At which pressure does the lattice parameter c of Na3TaNb2O9 (P-3m1) reach 6.758 Å, within 0.008 Å? Calculations with PET-OMat-S in UPET can answer this. Runs were possible at a fixed set of settings only. These were 0, 5, 10 and 15 GPa.

The search begins at 5 GPa, with a result of 6.864 Å. The search tries 10 GPa next and gets 6.811 Å. The reason for this choice is simple. The value was too high, and pressure usually shortens the lattice parameters.

Draw a straight line through the last two points. It reaches the target near 15.0 GPa. At 15 GPa, the nearest option, the result is 6.763 Å. The target is reached, and the search ends after three runs.